Search over share of W replaced by Nb for Ta3W5 (Pmmm). Goal: density of states near the Fermi level 0.624 states/eV per atom ± 0.030 states/eV per atom. Each run uses PBEsol in GPAW. The available settings are limited to 0, 20, 60, 80 and 100 %.

First run, at 0 %: 0.548 states/eV per atom. The first run used the setting at one end of the range, and its value came out too low. That leaves only the settings on one side, so 60 % is tried next. It gives 1.067 states/eV per atom. The results at 0 % and 60 % enclose the target, so 20 %, which lies between them, is tried next. Result: 0.712 states/eV per atom. The search ends without a match. Settings 0 % and 20 % are adjacent and bracket the target of 0.624 states/eV per atom. Neither result is within tolerance. Closest: 0 %, with 0.548 states/eV per atom. A straight line between them gives about 9 %.